For CaF2 (fluorite), we search for the biaxial strain in the (001) plane that brings the volume per atom to 14.239 Å³, within 0.050 Å³. Each run uses SevenNet-0+D3(BJ) in SevenNet. Only the settings 0, +1.5, +3 and +4.5 % are available for a run, and the search stays within them.

The first run, at 0 %, gives 13.671 Å³. The current result is too low. Since stretching a crystal usually gives it more volume, the next run moves to +1.5 %, which gives 13.958 Å³. The last two runs, joined by a straight line, point to about +3.0 %. At +3 %, the nearest available setting, we find 14.255 Å³. That is close enough to the target of 14.239 Å³, and the search ends here.